Locating the biaxial strain in the (010) plane at which RbNa5S6 (Amm2) reaches a set minimum direct gap

The aim is to find the biaxial strain in the (010) plane at which RbNa5S6 (Amm2) has a minimum direct gap of 2.18 eV, to within 0.01 eV. Calculations use SCAN in VASP. The crystal structures had been relaxed with LDA before these calculations. Calculations can be done at -1.5, 0, +1.5 and +3 % only, which sets the resolution of the answer.

The search begins at 0 %, which gives 2.14 eV. This is too low, and one run does not show which way to go. A second run at +3 % gives 2.08 eV. The straight line through the last two results meets the target at roughly -2.0 %. Running at the nearest setting, -1.5 %, gives 2.17 eV. With this, the target is met and the search is complete.